This search determines the biaxial strain in the (0001) plane that brings the density of Si3Ge5 (P3m1) to 3.94 g/cm³ (tolerance 0.01 g/cm³). Each run is a PET-OMat-S calculation in UPET. Runs are available only at 0, +1, +2 and +3 %.

At 0 %, the starting point, the result is 4.15 g/cm³. Because stretching a crystal usually lowers its density, a value that is too high calls for a move toward +2 %. That run gives 4.01 g/cm³. The last two results, joined by a straight line, point to about +3.0 %. We run the nearest available setting, +3 %, and obtain 3.94 g/cm³. The search is complete after three runs, since this value is within the tolerance.